The task in this entry is to find the pressure at which the mean nearest-neighbour distance of TaVSi2 (Pmmm) comes to 2.4700 Å, with a tolerance of 0.0030 Å. I use LDA in VASP. Only the settings 0, 5, 10 and 20 GPa are open to calculation.

The first run, at 0 GPa, gives 2.5215 Å. So far the result is too high. It is known that pressure usually brings the atoms closer together. This points me to 10 GPa, and that run gives 2.4928 Å.

A linear estimate from the last two runs puts the target near 17.9 GPa. I run at 20 GPa, the closest available setting, and get 2.4690 Å. So 20 GPa is the answer, with 2.4690 Å, reached in three runs.